## Setting the strain along [100] under uniaxial stress to reach a wanted volume per atom for HfTiSi4 (Amm2)

We want the strain along [100] under uniaxial stress that brings the volume per atom of HfTiSi4 (Amm2) to 15.08 Å³, with a tolerance of 0.01 Å³. To find it, we run calculations with PBEsol in VASP at several settings. Only the settings -1.2, 0, +1.2 and +2.4 % are open to us, so we work with these.

At 0 %, the first calculation gives 14.92 Å³. So far the result is too low. Here it helps that stretching a crystal usually gives it more volume. Following that, we move to +1.2 %, which gives 15.00 Å³.

From the last two results, a straight line suggests about +2.4 %. So we try +2.4 %, the nearest available setting. The result is 15.08 Å³. This meets the target of 15.08 Å³ within the tolerance, which took three runs in all.